**The biaxial strain in the (111) plane that gives BaTiO3 (cubic perovskite) a chosen mean nearest-neighbour distance**

Calculations with PET-MAD-S 1.6, run in UPET, were used to find the biaxial strain in the (111) plane that brings the mean nearest-neighbour distance of BaTiO3 (cubic perovskite) to 2.150 Å, allowing a deviation of 0.002 Å. Calculations for this entry are available only at -3, -2, -1 and 0 %.

The opening run is made at 0 % and comes out at 2.162 Å.
The value so far is too high, and since stretching a crystal usually moves its atoms apart, the next setting to try is -1 %, which gives 2.149 Å.
The result lies within the allowed deviation from the target, so the search ends after two runs.